### ZrWS4 (P-6m2): matching a target volume per atom by adjusting the biaxial strain in the (0001) plane

This search asks which biaxial strain in the (0001) plane gives ZrWS4 (P-6m2) a volume per atom of 20.37 Å³, within 0.07 Å³. The calculations are done with PBE+D3(BJ) in VASP. Runs can be done at -1.5, 0, +1.5 and +3 %, but not at any setting in between or beyond.

We start at 0 % and get 19.34 Å³.

The value we have is too low, and we know that stretching a crystal usually gives it more volume. That points us to +1.5 %. This run gives 19.85 Å³.

A linear estimate from the last two runs points to about +3.0 %. We use +3 %, the nearest setting we can run, and obtain 20.34 Å³.

This result is close enough, so no further runs are needed.